### Density of Cd3HgTe3S (R3m) as a function of share of Te replaced by Se

The question is at which share of Te replaced by Se the density of Cd3HgTe3S (R3m) comes to 6.054 g/cm³ to within 0.009 g/cm³. It is answered by calculations with PET-OMat-S+D3(BJ) in UPET. Calculations can be carried out at the following settings only: 0, 33.3, 66.7 and 100 %.

Run 1, at 100 %, gives 5.985 g/cm³. Since the result at the extreme setting was already too low, the search continues on the one remaining side with 33.3 %, which gives 6.108 g/cm³. Drawing a straight line through the two latest results puts the target near 63 %, so the next run is at 66.7 %. It gives 6.048 g/cm³. With this result inside the tolerance, the search is concluded.